The aim is to find, among 9 crystals of space group P6_3/mmc, a crystal with a minimum direct gap of 1.31 eV within 0.06 eV. Candidates are calculated one after another with r2SCAN+rVV10 in the unnamed plane-wave code. Below, the mean nearest-neighbour distance of each candidate is given as found in earlier calculations.

| candidate | mean nearest-neighbour distance (Å) |
|---|---|
| Rb3W2Cl9 | 2.627 |
| ZnMoN2 | 2.126 |
| AlInO3 | 1.932 |
| InTe | 2.812 |
| AlS | 2.309 |
| MoTe2 | 2.721 |
| MoS2 | 2.403 |
| MoSe2 | 2.528 |
| ScAuO2 | 2.057 |

For crystals of space group P6_3/mmc, earlier results suggest that the mean nearest-neighbour distance and the minimum direct gap tend to move in opposite directions. Candidates with a larger mean nearest-neighbour distance are therefore expected to have a smaller minimum direct gap.

1. For MoSe2, the first candidate, the calculated minimum direct gap is 1.49 eV.
2. The result lies above the target. The next candidate therefore has a larger mean nearest-neighbour distance: Rb3W2Cl9, at 2.627 Å, which gives 1.33 eV.

That matches the target of 1.31 eV, so this is the crystal that was sought.